# Looking through crystals that contain mercury for a crystal of the right volume per atom

Among 15 crystals that contain mercury, the goal is a volume per atom of 33.3 Å³, within 0.9 Å³. Candidates are calculated individually with PBE using VASP. For each candidate, the known mean atomic mass is given in the following table.

```json
[
  {"candidate": "MgHgTeSe", "structure": "R3m", "mean atomic mass (u)": 108},
  {"candidate": "Ba3NiAgHg9", "structure": "Pmm2", "mean atomic mass (u)": 170},
  {"candidate": "HgPtPb4", "structure": "I422", "mean atomic mass (u)": 204},
  {"candidate": "Mn2HgIr4Ge", "structure": "R-3m", "mean atomic mass (u)": 144},
  {"candidate": "Hg2Pt2O7", "structure": "Fd-3m", "mean atomic mass (u)": 82},
  {"candidate": "Hg2SbBr", "structure": "P3m1", "mean atomic mass (u)": 151},
  {"candidate": "LuAlHgC2", "structure": "P-4m2", "mean atomic mass (u)": 85},
  {"candidate": "ZnFe6HgC2", "structure": "Fm-3m", "mean atomic mass (u)": 63},
  {"candidate": "Dy11V4Hg9", "structure": "Cmmm", "mean atomic mass (u)": 158},
  {"candidate": "ZnHg3Te3Se", "structure": "R3m", "mean atomic mass (u)": 141},
  {"candidate": "CsRbHgPdI6", "structure": "I-4m2", "mean atomic mass (u)": 129},
  {"candidate": "Mg2ZnHgO4", "structure": "I4mm", "mean atomic mass (u)": 47},
  {"candidate": "ZnHgTeS", "structure": "P4/mmm", "mean atomic mass (u)": 106},
  {"candidate": "AlGaHg2O4", "structure": "P-3m1", "mean atomic mass (u)": 70},
  {"candidate": "Al2HgS4", "structure": "spinel", "mean atomic mass (u)": 55}
]
```

To choose the next candidate, it helps that for crystals that contain mercury a higher mean atomic mass has mostly gone with a larger volume per atom in earlier results. For the first calculation I took ZnHgTeS. The result is 23.5 Å³. That is too low, so the next candidate should have a higher mean atomic mass: Hg2SbBr, with 151 u. It gives 32.7 Å³. That is within tolerance, so this crystal is the answer to the search.